Our question: among 15 crystals of space group R3m, which one has a volume per atom of 18.0 Å³, to within 0.9 Å³? Each candidate is calculated separately with PBEsol in VASP.

Before starting, it helps to list what we already know: the mean atomic mass of every candidate.

| candidate | mean atomic mass (u) |
|---|---|
| Al2O3 | 20 |
| MoTe2 | 117 |
| In8Sb3As5 | 104 |
| NaI | 75 |
| In2SbAs | 107 |
| Ta3Au2AsO13 | 64 |
| SnTe | 123 |
| Al | 27 |
| Ga2PN | 46 |
| CsMgBiO3 | 69 |
| BaTiO3 | 47 |
| CoO | 37 |
| C3N4 | 13 |
| Si7Ge | 34 |
| PtSe2 | 118 |

When we look at earlier results for crystals of space group R3m, a higher mean atomic mass tends to go with a larger volume per atom. That gives us a sensible way to choose. To begin, we take Al2O3, which gives 9.1 Å³. Too low. The next candidate should have a higher mean atomic mass, so we take BaTiO3, at 47 u, and get 12.8 Å³. If the mean atomic mass and the result were linked by a straight line, the target would sit at about 85 u. We choose NaI, whose mean atomic mass of 75 u is closest, and get 43.9 Å³. Too high. The next candidate should have a lower mean atomic mass, so we take Ta3Au2AsO13, at 64 u, and get 19.9 Å³. The search is now finished, and it has not found the crystal we were after. From the rule behind the search and the values computed so far, the mean atomic mass should fall between 47 u and 64 u. Checking the remaining candidates shows that none of them is in this range. The nearest result came from Ta3Au2AsO13, at 19.9 Å³.